**Searching crystals that contain silicon for a target density**

Target: a density of 6.557 g/cm³, tolerance 0.300 g/cm³, among 9 crystals that contain silicon. The calculations use PBEsol in VASP and treat one candidate at a time. The table gives the known mean atomic mass of each candidate.

```
candidate      structure  mean atomic mass (u)
CdSiTeC             P3m1                 70.03
Ni4Ir4Si5Ge3          Pm                 85.12
Sc2CoSiP4          P-6m2                 37.60
SiSn           CsCl type                 73.40
Ni8Si7Ge              Cm                 46.17
HfTi3Si4Ge4           C2                 60.41
CoPdPt2Si2Ge2         Pm                 94.62
NiPd3Pt4Si8           Pm                 86.43
Ba2SrAl3Si3H3         R3                 44.21
```

In crystals that contain silicon, a higher mean atomic mass usually comes with a higher density, according to earlier results. The search relies on this.

The candidate Sc2CoSiP4 goes first and gives 3.197 g/cm³. Since the value is too low, we choose HfTi3Si4Ge4, whose mean atomic mass is higher at 60.41 u. Its result is 6.627 g/cm³. The result matches the target of 6.557 g/cm³ within the tolerance. This is the crystal the search looks for.